At which share of Sc replaced by Al does the bulk modulus of Sc3BiO6 (R3) come to 188.46 GPa, within 2.00 GPa? We answer this with PBEsol calculations in VASP. Calculations are available only at 0, 33.3, 66.7 and 100 %.

A first run at 0 % returns 156.95 GPa.
At the extreme setting the first result was too low, which leaves settings on one side only. The next run, at 33.3 %, gave 162.51 GPa.
The change went the right way but fell short. Continuing to 66.7 % gives 168.50 GPa.
The direction was correct but the step too small. The run at 100 %, beyond the last one, yields 187.45 GPa.
With this, the search for 188.46 GPa is complete after four runs.